The target is a density of 3.87 g/cm³ for Si8Ge7C (C2), within 0.01 g/cm³. I varied the biaxial strain in the (001) plane and calculated each setting with r2SCAN in VASP. The runs are limited to -0.75, 0, +0.75 and +1.5 %.

At 0 %, the first result is 3.96 g/cm³.

Right now the value is too high. Since stretching a crystal usually lowers its density, I moved to +1.5 %. The value there is 3.87 g/cm³.

This one is within the tolerance. The search is finished.